## Finding the thickness of a film with (001) faces at which VC (rock salt) has the required mean nearest-neighbour distance

This section looks for the thickness of a film with (001) faces at which the mean nearest-neighbour distance of VC (rock salt) is 1.998 Å, within 0.001 Å. All runs use PBEsol in VASP. Calculations can be carried out only at the following settings: 6.2, 10.3, 14.4 and 18.5 Å.

At 18.5 Å, the first run gives 2.020 Å. With the first run at the end of the available range and its result too high, all remaining candidates lie on one side. 10.3 Å is tried next and gives 2.002 Å. This moved toward the target without reaching it, so 6.2 Å is tried next and gives 1.997 Å. This is within the tolerance of the target, and the search ends.